Dependence of the density of AlH3 (Fd-3m) on share of Al replaced by Ga

Target: a density of 2.460 g/cm³ ± 0.070 g/cm³ for AlH3 (Fd-3m). Setting varied: share of Al replaced by Ga. Method: PBEsol in VASP. Runs are available only at 0, 25, 50, 75 and 100 %.

The search starts at 0 %, where the value is 1.089 g/cm³. A run at one limit of the range gave a value that is too low. The search can only move inward from there. Next comes 25 %, with a result of 1.451 g/cm³. A straight line through the last two runs reaches the target at about 95 %. The nearest available setting, 100 %, gives 2.479 g/cm³. This meets the target of 2.460 g/cm³ within the allowed deviation. No further runs are needed.

The complete set of runs, in the order they were made, appears in the table below.

| share replaced (%) | density (g/cm³) |
|---|---|
| 0 | 1.089 |
| 25 | 1.451 |
| 100 | 2.479 |